Question: at which biaxial strain in the (0001) plane does the mean nearest-neighbour distance of ZrSnTeS3 (P3m1) reach 2.628 Å, within 0.001 Å? Calculations with PBE+D3(BJ) in VASP 6.6.1 are used to find out. Calculations are limited to -1.5, -1, -0.5 and 0 %.

First run at -0.5 %: 2.631 Å. Stretching a crystal usually moves its atoms apart. With the value too high, that points to -1.5 % as the next setting. Result: 2.625 Å. Drawing a straight line through the two latest results points to roughly -1.00 %. At -1 %, the nearest setting, the value is 2.628 Å. That meets the target: -1 %, with 2.628 Å, after three runs.